To find a crystal among 8 films that contain arsenic whose maximum atomic spin moment equals 3.183 μB within 0.040 μB, we calculated the maximum atomic spin moment candidate by candidate using PBE in VASP 6.6.1. Prior to these calculations, the crystal structures were relaxed with PBEsol.

Earlier calculations provide the density of states near the Fermi level for each candidate, and these values are collected in the following table.

| candidate | crystal structure | film | DOS within 0.2 eV of the Fermi level (states/eV per atom) |
|---|---|---|---|
| MnPtAs(110) | half-Heusler | 8.4 Å | 0.38 |
| CsFe2As2(101) | I4/mmm | 7.2 Å | 0.76 |
| RbFe2As2(101) | I4/mmm | 7.2 Å | 0.75 |
| CrPdSbAs(10-10) | – | 7 Å, As at the surface | 0.54 |
| Mn3AsP2(100) | – | 8 Å, As at the surface | 0.77 |
| KFe2As2(101) | I4/mmm | 3.6 Å | 0.63 |
| MnAs(100) | Pnma | 8.1 Å | 0.61 |
| LiMnAs(100) | P4/nmm | 3.8 Å | 0.72 |

Among films that contain arsenic, earlier results indicate that a higher density of states near the Fermi level is mostly accompanied by a smaller maximum atomic spin moment. This relation was used to select the next candidate.

The first candidate, Mn3AsP2(100), gives a maximum atomic spin moment of 2.458 μB.

The value falls short of the target, and we therefore selected MnAs(100), whose density of states near the Fermi level of 0.61 states/eV per atom is lower. Its calculation gives 3.193 μB.

This crystal is therefore the one sought, and the search ended after two runs.